**A search for a given formation energy among crystals that contain strontium**

Using the unnamed code with r2SCAN, candidates from 14 crystals that contain strontium are calculated one by one until the formation energy matches -2.349 eV/atom within 0.070 eV/atom. Before starting, look at the volume per atom of the candidates, which earlier calculations provide:

```
candidate                 volume per atom (Å³)
Sr2Ca2As2O (Imm2)                         25.1
Sr2Cu2SeSF2 (P4mm)                        17.5
Sr3MgSi8 (R32)                            22.3
SrCaTi2O6 (R3)                            12.6
SrSn2PbO6 (Pmm2)                          13.6
SrHfAl2O6 (P4/mmm)                        10.0
Sr3ZrSn2O9 (P-3m1)                        13.7
Sr2TiPbO6 (P4/mmm)                        13.5
SrPb3O4 (I4mm)                            20.5
SrZnO2 (Pnma)                             13.7
SrVO3 (cubic perovskite)                  11.3
Sr2Ca2BiSbO (I4mm)                        28.2
SrCu2O3 (Cmmm)                            13.2
SrTiSnPbO6 (Pmm2)                         13.0
```

Earlier results for crystals that contain strontium show that those with a larger volume per atom mostly have a higher formation energy, and this guides the choice. Starting with SrPb3O4, the result is -1.609 eV/atom. That is too high, so the next candidate should have a smaller volume per atom: SrZnO2, with 13.7 Å³. It gives -2.323 eV/atom. This crystal matches the target of -2.349 eV/atom within the tolerance, so it is the one we were looking for.